Setting the mean nearest-neighbour distance of Ni2SiGe (P2_1/m) by varying the biaxial strain in the (001) plane

Which biaxial strain in the (001) plane gives Ni2SiGe (P2_1/m) a mean nearest-neighbour distance of 2.289 Å, allowing 0.001 Å? The answer comes from calculations with PET-OMAD-S, run in UPET 0.3.1. Runs can only be done at -2, -1, 0, +1 and +2 %. Nothing in between is available.

Starting at 0 %, the calculation returns 2.294 Å.

We know that stretching a crystal usually moves its atoms apart. With the value so far too high, the next setting to try is -1 %. It gives 2.289 Å.

That is close enough to the target of 2.289 Å, so the search stops here after two runs.